Screening crystals of three elements for a target density

The target is a density of 5.833 g/cm³ ± 0.100 g/cm³. Among 9 crystals of three elements, candidates are calculated one by one using PBE (VASP). Known values of mean atomic mass for all candidates are as follows.

```
candidate         mean atomic mass (u)
Al3B2As (C2)                     29.58
Zn5BiO (P4)                      78.84
La2NbO5 (I4/m)                   56.34
GeSnSe3 (P6/mmm)                 85.65
Li3MgCl3 (Cmm2)                  21.64
As2CO3 (P6/mmm)                  34.98
Be3Te2S (P-6m2)                  52.38
Y2GeS4 (C2/m)                    54.10
LuGe3O (Pm-3m)                   81.77
```

Earlier results for crystals of three elements show that a higher mean atomic mass mostly accompanies a higher density. This trend guides the choice of candidates.

The first calculation, for Al3B2As, yields 3.583 g/cm³. The result is too low. Next is a crystal with a higher mean atomic mass: La2NbO5, with 56.34 u. It gives 5.936 g/cm³. Assuming a straight line through the last two results, the target lies at a mean atomic mass of about 55.17 u. Y2GeS4 (54.10 u) is closest and yields 3.635 g/cm³. Over three runs, the search yields no match. A mean atomic mass between 54.10 u and 56.34 u is indicated for the sought crystal by the data obtained and by the search rule. Among the untried candidates, none lies within these bounds. La2NbO5 gives the closest result, 5.936 g/cm³.